The question here is at which pressure the volume per atom of LiNbS2 (P6_3/mmc) reaches 14.72 Å³, within 0.06 Å³. It is answered with MACE-MPA-0 calculations in MACE. Calculations for this entry are available only at 0, 2, 4 and 8 GPa.

At 0 GPa, the starting point, the calculation yields 15.96 Å³. Given that pressure lowers the volume per atom, a result that is too high calls for a move toward 2 GPa. The run there gives 15.58 Å³.

By a linear estimate from the last two runs, the target should lie near 6.5 GPa. Using the closest available setting, 8 GPa, gives 14.74 Å³. This meets the target of 14.72 Å³ within the tolerance, and the search is complete.